The question here is at which shear strain between [110] and [001] the minimum direct gap of SiC (zinc blende) reaches 4.94 eV, within 0.01 eV. I answered it with r2SCAN calculations in the unnamed plane-wave code. I should say that runs are possible at 0, +0.75, +1.5 and +2.25 % and at nothing in between.

I started at 0 %, which gave 5.05 eV. Next comes +0.75 %, with a result of 5.00 eV. The reason for this choice is that the first run, at an end of the available settings, gave a value that was too high, which leaves only one side open. A linear estimate from the last two runs gives about +1.65 %. The next run was therefore at +1.5 %, the nearest available setting, with a result of 4.94 eV. This result is close enough to 4.94 eV, so no further runs are needed. The search took three runs in total.